We look for a formation energy of −0.61 eV/atom, within 0.10 eV/atom, among 13 crystals that contain hafnium. One crystal is calculated at a time. The method is PBEsol, and the program is SIESTA.

The following values of the volume per atom were calculated earlier. There is one per candidate.

| candidate | structure | volume per atom (Å³) |
|---|---|---|
| Hf3Si2GeN8 | Pm | 13.476 |
| HfNi2PtSi4 | Pm | 14.321 |
| HfTiS4 | I-4 | 25.526 |
| Sr2ZrHfO6 | P4/mmm | 13.908 |
| Hf4Ti2C3N3 | Pm | 11.174 |
| Hf6C5 | C2/m | 13.396 |
| Hf3NbO8 | P2/m | 12.264 |
| HfTa3Si4 | Pm | 15.461 |
| HfTiO4 | I4_1/a | 10.477 |
| Hf3Ti2NbN6 | Amm2 | 10.750 |
| Hf2Sn2PI | P4mm | 22.067 |
| Zr2HfSiO8 | I-42m | 10.560 |
| HfSnO4 | I4_1/amd | 13.008 |

Among crystals that contain hafnium, a larger volume per atom usually goes with a higher formation energy. The search uses this to pick the next candidate.

First, Zr2HfSiO8 is calculated. It gives −3.44 eV/atom. The result is below the target. The next candidate should have a larger volume per atom. That is Hf2Sn2PI, at 22.067 Å³, which gives −0.41 eV/atom. The value is too high. The next crystal, HfTa3Si4, has a smaller volume per atom of 15.461 Å³. The result is −0.59 eV/atom. This crystal meets the target. No further candidates were checked.